For Co3Ru3WMo (P-6m2), the pressure is sought at which the density equals 12.906 g/cm³, within 0.040 g/cm³. Calculations with PET-OMAD-S, carried out in UPET, provide the answer. The available settings are restricted to 0, 5, 10 and 20 GPa, and no intermediate values can be computed.

The initial run is made at 20 GPa. It gives 13.277 g/cm³. The next run uses 10 GPa and gives 12.916 g/cm³. This setting was chosen because the value so far was too high, and pressure raises the density. The deviation from the target is within the tolerance, and the search ends here.